Adjusting pressure to reach a target density for Si5Ge2Sn3 (R3m)

The task is to find the pressure at which Si5Ge2Sn3 (R3m) has a density of 4.46 g/cm³, to within 0.02 g/cm³. I use PBEsol in VASP for the runs. The workflow only runs at a fixed set of settings, so I can choose among 0, 1.5, 3 and 6 GPa and no other values.

At 0 GPa, the first calculation yields 4.37 g/cm³.

The value so far is too low. Since pressure raises the density, I moved to 3 GPa, which gave 4.56 g/cm³.

A linear estimate from the last two runs puts the target near 1.4 GPa, so I run at 1.5 GPa, the closest setting available. It gives 4.47 g/cm³.

That is within the tolerance, so the search stops here.